Finding the pressure at which K6CrIrF12 (R-3m) reaches a chosen mean nearest-neighbour distance

The aim here is a mean nearest-neighbour distance of 2.223 Å for K6CrIrF12 (R-3m), accurate to 0.003 Å, and the setting to vary is the pressure. All runs use PET-OMat-S+D3(BJ) in UPET. It is worth stating the constraint explicitly: the only settings available for runs are 0, 2, 4 and 8 GPa.

Starting at 0 GPa, we find 2.234 Å. The value so far is too high. Since pressure usually brings the atoms closer together, the next setting should lie on the side this indicates, and so we take 2 GPa, which gives 2.224 Å. With this the target of 2.223 Å is reached within the tolerance, and the search ends after two runs.